### Searching crystals of space group C2/m that contain selenium for a target maximum atomic spin moment

Which of 12 crystals of space group C2/m that contain selenium has a maximum atomic spin moment of 0.976 μB, within 0.100 μB? We calculate the maximum atomic spin moment for one candidate at a time with PBEsol in VASP 6.6.1. Previous calculations provide the mean nearest-neighbour distance of each candidate. The table lists them.

```
candidate   mean nearest-neighbour distance (Å)
Cr3Se4                                     2.50
Fe2SeS                                     2.30
MnCr2Se4                                   2.50
VPt2Te2Se4                                 2.54
FeCo2Se4                                   2.35
Mn3Se2S                                    2.55
NbV3Se8                                    2.47
V2TeSe                                     2.53
Li2FeSe3                                   2.46
MnBiSe2I                                   2.70
Ti3Se4                                     2.54
Mn2SeS                                     2.54
```

Within crystals of space group C2/m that contain selenium, earlier results show that the maximum atomic spin moment is mostly larger when the mean nearest-neighbour distance is larger. Candidates are chosen with this in mind.

For NbV3Se8, the first candidate, the calculation gives 1.251 μB. Since the value is above the target, the next choice is Li2FeSe3, whose mean nearest-neighbour distance is smaller at 2.46 Å. The result is 1.679 μB. The rule of thumb fails for Li2FeSe3, whose result moved away from the target. Since the mean nearest-neighbour distance is not the only factor, we keep searching. Since the value is above the target, the next choice is FeCo2Se4, whose mean nearest-neighbour distance is smaller at 2.35 Å. The result is 0.963 μB. This crystal meets the target of 0.976 μB, and the search stops here.